To find a minimum direct gap of 0.96 eV, within 0.04 eV, among 11 crystals that contain indium, we calculate the minimum direct gap of single candidates in turn, with PBE+D4 in VASP 6.6.1.

For each candidate, the table lists the mean nearest-neighbour distance from earlier calculations.

```
candidate,mean nearest-neighbour distance (Å)
AlIn2N3 (Cmc2_1),1.98
AlInSbAs (Pmm2),2.58
AlIn2As3 (Imm2),2.52
Ga3InSe2S2 (P3m1),2.45
AlIn2P3 (P3m1),2.45
Ga3InTe2Se2 (P3m1),2.58
AlIn2Sb3 (P3m1),2.74
AlGaIn2As4 (Pmm2),2.51
Al5InN6 (P-3m1),2.06
Ga3InN4 (P3m1),1.97
InAlSb2 (P-4m2),2.71
```

Earlier results for crystals that contain indium show that those with a larger mean nearest-neighbour distance mostly have a smaller minimum direct gap. We use this to guide the choice. Starting with AlIn2Sb3, we obtain 0.15 eV. Too low, then, and so the next candidate should have a smaller mean nearest-neighbour distance. We take AlIn2As3 (2.52 Å) and find 0.33 eV. The value lies below the target. Moving to a smaller mean nearest-neighbour distance, we calculate Ga3InSe2S2, whose mean nearest-neighbour distance is 2.45 Å, and get 0.94 eV. That is close enough to the target of 0.96 eV, so this crystal is our answer.